We have 9 films with (110) faces. We want one with an ionisation energy of 4.2 eV, give or take 0.1 eV. Each candidate is calculated separately with r2SCAN in VASP. Earlier calculations already give the band gap for each candidate. The table shows them.

| candidate | crystal structure | film | band gap (eV) |
|---|---|---|---|
| InCuSe2(110) | I-42d | 4.1 Å | 1.648 |
| Mg3BN3(110) | P4/mmm | 4.4 Å | 1.363 |
| CdSnP2(110) | I-42d | 8.3 Å | 1.151 |
| CdZnS2(110) | I-42d | 6.0 Å | 2.483 |
| HgCdTe2(110) | Pmc2_1 | 4.0 Å | 1.593 |
| SnS2(110) | I-42d | 13.6 Å | 1.918 |
| Sn4PbSe5(110) | I4/mmm | 12.0 Å | 0.823 |
| Cs2PtF6(110) | Fm-3m | 6.3 Å | 3.253 |
| AlAs(110) | zinc blende | 12.2 Å | 1.377 |

Earlier results for films with (110) faces show a trend. Those with a larger band gap mostly have a higher ionisation energy. We use this to guide the choice. We calculate CdZnS2(110) first and get 6.2 eV. Above target. We go to Sn4PbSe5(110), with its smaller band gap of 0.823 eV, and get 4.2 eV. This meets 4.2 eV within the tolerance. So the search has found its crystal.